**Finding the pressure that gives Ge2SnTe3 (P4/mmm) a set volume per atom**

Target: a volume per atom of 24.42 Å³ for Ge2SnTe3 (P4/mmm), within 0.20 Å³. Calculations with PBEsol in VASP 6.6.1 search over pressure. Only the settings 0, 2, 4, 6 and 8 GPa are available for runs.

Run one: 6 GPa, with 25.18 Å³. Because pressure lowers the volume per atom, a value that is too high points to 8 GPa. That setting gives 24.52 Å³. This is within tolerance of the target, 24.42 Å³, and the search ends after two runs.